## Finding the biaxial strain in the (0001) plane that gives WMoN2 (P-3m1) a target Fermi velocity

The target is a Fermi velocity of 6.897 ×10⁵ m/s for WMoN2 (P-3m1), within 0.020 ×10⁵ m/s. We calculate with PBEsol in SIESTA to locate the biaxial strain in the (0001) plane that gives it. Runs are available at 0, +1.2, +2.4 and +3.6 % and at no other setting.

At 0 %, the first calculation yields 7.359 ×10⁵ m/s. With the first run at an end setting already too high, the search continues in the one direction left open. It tries +1.2 % and obtains 7.267 ×10⁵ m/s. The change points the right way but falls short. We go on to +2.4 % and obtain 7.117 ×10⁵ m/s. The last two runs define a straight line that hits the target at about +4.2 %. We calculate at the nearest available setting, +3.6 %, which gives 6.902 ×10⁵ m/s. With this the search reaches 6.897 ×10⁵ m/s within the tolerance and stops.